This search looks for the biaxial strain in the (110) plane that gives GeSn (zinc blende) a volume per atom of 29.50 Å³. The tolerance is 0.03 Å³. Each run uses PBE in ABINIT. Only -1.5, -1, -0.5 and 0 % can be used. Other settings are not available for runs.

The opening run uses 0 %. It yields 30.10 Å³. The value so far is too high. It is known that stretching a crystal usually gives it more volume. The next setting is therefore -0.5 %. It gives 29.90 Å³. A linear estimate from the last two runs points to about -1.50 %. The closest setting that can be used is -1.5 %. The result there is 29.49 Å³. That is close enough to 29.50 Å³. No further runs are needed.

The following table gathers every run from the text. Each appears in the order it was made.

```
strain (%)  volume per atom (Å³)
0                          30.10
-0.5                       29.90
-1.5                       29.49
```